Which biaxial strain in the (001) plane gives ZrHfGe2O8 (I-4m2) a birefringence of 0.0792, to within 0.0020? We find out by calculating with PBEsol in VASP 6.6.1. We can only run calculations at -4.5, -3, -1.5 and 0 %, so those are the settings we have to work with.

The first run, at 0 %, gives 0.1170.
Starting at an end of the range, we get a value that is too high. That leaves one direction to search in. -3 % comes next and gives 0.0924.
A straight line through the last two runs hits the target at about -4.6 %. The nearest setting we can use is -4.5 %, and it gives 0.0786.
Close enough: the result sits within the tolerance, so the search ends here.